The task is to find the pressure at which InCo4Bi (P-6m2) has a lattice parameter c of 5.0757 Å, within 0.0060 Å. I use PBEsol calculations in GPAW 26.7.0 for it. I can run the calculations at 0, 3, 6 and 12 GPa and at no other settings.

The first result, at 0 GPa, is 5.1992 Å. So far the value comes out too high. I choose 3 GPa next because pressure usually shortens the lattice parameters, and it gives 5.1634 Å. Drawing a straight line through the last two results, I expect the target near 10.3 GPa. I run the nearest available setting, 12 GPa, and get 5.0793 Å. This lies within the tolerance, so I stop the search.